We want to find the biaxial strain in its plane at which HfSnSe2S2 (single layer) has a film height of 3.24 Å, give or take 0.01 Å. To get there we run PBE calculations in VASP. The list of possible settings is short: -1.6, -0.8, 0, +0.8 and +1.6 %. Nothing outside that list can be run.

We begin at +1.6 %, which gives 3.19 Å. Since the first run sat at one end of the range and its value was already too low, there is only one direction left to go. So we move to 0 %, which gives 3.24 Å. That meets the target: at 0 % the value is 3.24 Å, close enough to 3.24 Å. It took two runs in total.